## Which biaxial strain in the (0001) plane gives K2NaCl3 (P-3m1) the minimum direct gap we want

The question here is at which biaxial strain in the (0001) plane the minimum direct gap of K2NaCl3 (P-3m1) reaches 4.757 eV, within 0.010 eV. We answer it with WC calculations in Elk. The structures used here come from an earlier relaxation with PBE. Only a fixed set of settings is available for runs, namely -2.4, -1.2, 0, +1.2 and +2.4 %.

The first result, at 0 %, is 4.891 eV.

The value is too high, but one run does not show the direction. We try +2.4 % next and get 4.752 eV. This is close enough to the target of 4.757 eV, which ends the search after two runs.